Target for this series: a lattice parameter c of 4.824 Å for Fe3Ge2 (P-6m2), within 0.008 Å, by adjusting the share of Fe replaced by Al. Calculations are done with PBEsol in the unnamed code. Calculations could be carried out only at the following settings: 0, 5.56, 11.11 and 16.67 %.

The initial run at 5.56 % returned 4.848 Å. As the value is too high and the direction is not yet known, a second point was calculated at 11.11 %. The result was 4.862 Å.

The direction taken was wrong. The next calculation, at 0 % on the other side, gave 4.829 Å. The target is thus met within the tolerance, and the search concludes.